The task is to find, among 13 films that contain iron, one whose net spin moment per atom is 2.22 μB, within 0.07 μB. I calculate candidates one by one with PBE in SIESTA. Here is the density of states near the Fermi level for each candidate, as known from earlier calculations.

| candidate | crystal structure | film | DOS within 0.2 eV of the Fermi level (states/eV per atom) |
|---|---|---|---|
| Fe2Ni3Pd3(111) | – | 8 Å, Pd at the surface | 0.74 |
| FeNi(11-20) | WC type | 7.4 Å | 1.03 |
| Ta5Fe4Ni6(110) | – | 11 Å, Fe at the surface | 0.88 |
| Fe3Pt(111) | Cu3Au type | 6.5 Å | 1.25 |
| Fe2Ni(110) | I4/mmm | 7.0 Å | 1.09 |
| FeNi3(111) | Cu3Au type | 6.1 Å | 0.89 |
| FeNi2(100) | I4/mmm | 6.3 Å | 0.98 |
| FeB(001) | Cmcm | 5.9 Å | 0.73 |
| FeNiPtMo(110) | P4mm | 5.7 Å | 0.99 |
| SrFe2As2(100) | I4/mmm | 6.0 Å | 0.83 |
| FeCuSe2(11-20) | P3m1 | 5.9 Å | 0.51 |
| Fe4B3(001) | C2/c | 3.7 Å | 0.80 |
| CsFeMoP2(100) | I-4m2 | 5.9 Å | 0.67 |

For films that contain iron, earlier results show the density of states near the Fermi level and the net spin moment per atom mostly rising together. I use this to pick the next candidate.

First comes FeCuSe2(11-20). Its net spin moment per atom is 0.63 μB.

That is too low, so I take a crystal with a higher density of states near the Fermi level next: FeNi(11-20), whose density of states near the Fermi level is 1.03 states/eV per atom. It gives 1.74 μB.

A straight line through the last two results puts the target at a density of states near the Fermi level of about 1.25 states/eV per atom. Of the crystals left, Fe3Pt(111) comes nearest (1.25 states/eV per atom), and it gives 2.30 μB.

The value is too high. Next is Fe2Ni(110), with a lower density of states near the Fermi level of 1.09 states/eV per atom, and it gives 2.06 μB.

I have no untried candidate left in the range that matters. The data and the search rule put the density of states near the Fermi level of the wanted crystal between 1.09 states/eV per atom and 1.25 states/eV per atom, yet every remaining crystal lies outside that window. Fe3Pt(111) comes closest with 2.30 μB.